## Control of the mean nearest-neighbour distance of AlCo (CsCl type) by pressure

We searched for the pressure at which the mean nearest-neighbour distance of AlCo (CsCl type) equals 2.4055 Å to within 0.0030 Å. All runs used EAM as implemented in LAMMPS. Runs can be performed at 0, 3, 6 and 12 GPa, and at no other setting.

The initial run at 0 GPa resulted in 2.4221 Å.

So far the result is too high. It is known that pressure usually brings the atoms closer together. The search therefore moves to 3 GPa. There the value is 2.4071 Å. This meets the tolerance. In total, the search required two runs.